The task is to identify, from 13 sheets that contain iodine, a crystal whose electron affinity equals 2.4 eV within 0.1 eV. I proceed candidate by candidate, calculating the electron affinity with HSE06@PBE in GPAW 26.7.0. The atomic positions and cell shapes are those obtained by an earlier relaxation with r2SCAN+D3(BJ).

For each candidate I already have the band gap from previous calculations, which the following table lists.

\begin{tabular}{lrr}
\hline
candidate & form & band gap (eV) \\
\hline
BiSbS2I2 & 2 layers & 2.332 \\
BiIO & 3 layers & 2.300 \\
Cd2I3Cl & 2 layers & 2.961 \\
SnPbI6 & 2 layers & 1.454 \\
YSbI6 & 2 layers & 3.402 \\
HgI2 & 2 layers & 2.428 \\
CdI2 & 2 layers & 3.203 \\
MgI2 & 2 layers & 4.570 \\
SbI3 & single layer & 2.821 \\
BiSbI6 & 2 layers & 2.766 \\
ZnI2 & 2 layers & 3.567 \\
LaI3 & 2 layers & 4.917 \\
BiI3 & 2 layers & 3.183 \\
\hline
\end{tabular}

Earlier results for sheets that contain iodine show that those with a larger band gap mostly have a smaller electron affinity. I use this to guide the choice of the next candidate.

1. A first calculation, for BiSbI6, gives 3.8 eV.
2. Too high. The next choice is therefore MgI2, with a larger band gap of 4.570 eV. Its result is 2.4 eV.

I stop here, since this crystal meets the target of 2.4 eV.